# InCo4Bi (P-6m2): setting the volume per atom by varying the pressure

At which pressure does the volume per atom of InCo4Bi (P-6m2) come to 13.017 Å³, within 0.050 Å³? This was determined from PBEsol calculations in VASP. The available settings are limited to 0, 3, 6 and 12 GPa.

The first run, at 3 GPa, gives 13.678 Å³.

The value so far is too high. Since pressure lowers the volume per atom, the next run uses 6 GPa, which gives 13.409 Å³.

From a straight line through the two most recent results, the target should be met near 10.4 GPa. The run was made at 12 GPa, the nearest possible setting, giving 12.992 Å³.

That lies within the tolerance, and no further runs were needed.